## Searching crystals of space group P-4m2 that contain platinum for a target formation energy

Which of 9 crystals of space group P-4m2 that contain platinum has a formation energy of -0.247 eV/atom, within 0.030 eV/atom? The formation energy is calculated for one candidate at a time with PBE in Quantum ESPRESSO 7.5. Each candidate's volume per atom is already available from earlier calculations, as shown here.

```json
[
  {"candidate": "MnFeNi3Pt3", "volume per atom (Å³)": 13.245},
  {"candidate": "CrFeNi3Pt3", "volume per atom (Å³)": 13.176},
  {"candidate": "Zr2NiPtGe2", "volume per atom (Å³)": 18.474},
  {"candidate": "Hf2CoPt3Si4", "volume per atom (Å³)": 15.416},
  {"candidate": "TiFeNi3Pt3", "volume per atom (Å³)": 13.377},
  {"candidate": "Hf2NiPtGe2", "volume per atom (Å³)": 18.343},
  {"candidate": "Fe2Ni3Pt3", "volume per atom (Å³)": 13.171},
  {"candidate": "FeNi3PdPt3", "volume per atom (Å³)": 13.490},
  {"candidate": "Ti2NiPtGe2", "volume per atom (Å³)": 16.530}
]
```

In earlier results on crystals of space group P-4m2 that contain platinum, the formation energy was mostly lower for those with a larger volume per atom. This trend guides the choice. The first calculation, for TiFeNi3Pt3, gives a formation energy of -0.463 eV/atom. The value is too low. Moving to a smaller volume per atom, we take Fe2Ni3Pt3, whose volume per atom is 13.171 Å³, and obtain -0.194 eV/atom. The last result is above the target, so MnFeNi3Pt3 follows, whose volume per atom of 13.245 Å³ is larger. It yields -0.249 eV/atom. With this result, the crystal fits the target of -0.247 eV/atom, and no further candidates are needed. The search took three runs.